Using PBEsol in GPAW 26.7.0, we will search for the thickness of a hydrogen-capped film with (10-10) faces at which the ionisation energy of SiGe3 (P6_3mc) comes to 4.39 eV, allowing a deviation of 0.03 eV. For this question, the allowed settings are 3.4, 6.9, 10.3 and 13.7 Å. A run at any other setting is not possible.

At 13.7 Å, the first run comes out at 4.31 eV. At this point the search has one direction open: the first run used an end setting and its value was too low. So 6.9 Å is next, and it gives 4.53 eV. The runs at 6.9 Å and 13.7 Å enclose the target, so we try 10.3 Å between them. The result is 4.38 eV. We are now within the tolerance, which ends the search after three runs.